Target band gap for Cd2PbF6 (I4/mmm), varying the biaxial strain in the (001) plane

The question is at which biaxial strain in the (001) plane the band gap of Cd2PbF6 (I4/mmm) comes to 2.59 eV, within 0.02 eV. It is settled by PBEsol calculations run in CP2K. Calculations are available at -1.5, 0, +1.5 and +3 % and at no other settings.

The first run, at +1.5 %, gives 2.36 eV.

The value is below the target. A single run says nothing about direction, so −1.5 % is tried as well and gives 2.58 eV. This is within the tolerance, so the search ends.